## Exercise: a search through crystals of space group P-4m2 for a chosen density

In this exercise, we search 9 crystals of space group P-4m2 for one with a density of 7.0 g/cm³, to within 0.2 g/cm³. Each candidate is calculated separately with PBEsol in VASP.

Before starting, here is the mean atomic mass of every candidate:

```json
[
  {"candidate": "Ga2BiAs", "mean atomic mass (u)": 105.84},
  {"candidate": "NaCr3N", "mean atomic mass (u)": 38.60},
  {"candidate": "GaAu2Sn2Sb", "mean atomic mass (u)": 137.14},
  {"candidate": "Fe2Co3Cu3", "mean atomic mass (u)": 59.89},
  {"candidate": "BeCuS2", "mean atomic mass (u)": 34.17},
  {"candidate": "GeSn2C", "mean atomic mass (u)": 80.52},
  {"candidate": "ZrTiSe4", "mean atomic mass (u)": 75.83},
  {"candidate": "TiAlN2", "mean atomic mass (u)": 25.72},
  {"candidate": "ZrHf2Si4SnO16", "mean atomic mass (u)": 38.97}
]
```

Earlier results tell us something useful here: among crystals of space group P-4m2, the density is mostly higher when the mean atomic mass is higher. The choice of candidates follows this trend.

Starting with ZrTiSe4, we get a density of 5.7 g/cm³. Since we are below the target, we move to a higher mean atomic mass and try Ga2BiAs, with a mean atomic mass of 105.84 u. This gives 6.5 g/cm³. A straight line through the last two results puts the target at a mean atomic mass of about 124.60 u. Of the remaining candidates, GaAu2Sn2Sb (137.14 u) comes nearest, and it gives 9.6 g/cm³. This is where the search stops without a match. Going by the results so far and the rule we used to pick candidates, the crystal we want should have a mean atomic mass between 105.84 u and 137.14 u. None of the untried candidates falls in that window. The closest we got was Ga2BiAs, with 6.5 g/cm³.